Which pressure gives ThRh2 (P6_3/mmc) a lattice parameter c of 5.874 Å, to within 0.004 Å? Runs with PET-OMat-S in UPET settle the question. For this task, you pick your runs from 0, 1.5, 3, 4.5 and 6 GPa and from nothing else.

At 4.5 GPa, the first calculation yields 5.891 Å. The current value is too high. From physics we know that pressure usually shortens the lattice parameters, so 6 GPa is the sensible next choice. It yields 5.872 Å. The value is within the tolerance, and the search ends after two runs. An interpolation between the runs puts exactly 5.874 Å at about 5.84 GPa.